We sought the biaxial strain in the (0001) plane at which the density of MgZnO2 (P3m1) reaches 4.470 g/cm³ to within 0.010 g/cm³, using PBEsol calculations in VASP 6.6.1. Runs are available at -4.5, -3, -1.5 and 0 % and at no other settings.

The first run was performed at 0 % and gave 4.261 g/cm³. It is known that stretching a crystal usually lowers its density. With the current value too low, the search moved to −1.5 %, where the result was 4.320 g/cm³. A straight line through the last two points reaches the target at about −5.3 %. The nearest available setting is −4.5 %, which gave 4.469 g/cm³. With this value inside the tolerance, the search was concluded.